Target: a lattice parameter c of 4.9096 Å ± 0.0100 Å for Si2N2O (Cmc2_1), by adjusting the share of Si replaced by Bi. Calculations: PBE, GPAW 26.7.0. The calculations can be run at 0, 8.33, 12.5 and 25 % and at no other settings.

We start at 12.5 % and obtain 4.9898 Å. Too high, but one run alone gives no direction. A second run at 8.33 % gives 4.9713 Å. Still short of the target, so we continue in the same direction to 0 % and get 4.9089 Å. This meets the target of 4.9096 Å within tolerance, and the search ends after three runs in total. An interpolation between the runs puts the exact value of 4.9096 Å at about 0.09 %.